A survey of crystals of space group P3m1 for a prescribed effective electron mass

The aim here is to identify, among 14 crystals of space group P3m1, a crystal whose effective electron mass equals 0.42 mₑ within 0.03 mₑ. Candidates are calculated one after another with WC in Quantum ESPRESSO 7.5. The structures used here are those obtained from a previous relaxation with PBEsol.

Previous calculations supply the following values of the band gap for the candidates.

| candidate | band gap (eV) |
|---|---|
| MgCd2Te3 | 0.98 |
| ScAlO3 | 3.49 |
| GaBN2 | 3.31 |
| LaScO3 | 3.54 |
| YInO3 | 1.97 |
| Al5GaN6 | 3.36 |
| YGaO3 | 1.37 |
| GaIn2P3 | 0.47 |
| ZnCd2SeS2 | 0.54 |
| LuYO3 | 4.33 |
| Ge2PbC3 | 0.69 |
| YGa4InN6 | 0.71 |
| MgCdTe2 | 1.27 |
| B3P2N | 0.68 |

Among crystals of space group P3m1, a larger band gap has in earlier results mostly gone together with a larger effective electron mass. The search draws on this tendency.

The first candidate is MgCdTe2, for which the effective electron mass comes out as 0.11 mₑ. The result lies below the target. A candidate with a larger band gap is therefore selected, namely GaBN2, at 3.31 eV, and its calculation yields 0.38 mₑ. On a linear estimate, the target should be met at a band gap near 3.61 eV. LaScO3, with a band gap of 3.54 eV, is the nearest of the remaining crystals and gives 1.00 mₑ. This result is too high, so a crystal with a smaller band gap is taken next: Al5GaN6, with a band gap of 3.36 eV. It gives 0.29 mₑ. Being too low, this value points to a crystal with a larger band gap. ScAlO3, with 3.49 eV, is calculated next and gives 0.44 mₑ. This crystal thus satisfies the criterion, and the search ends here.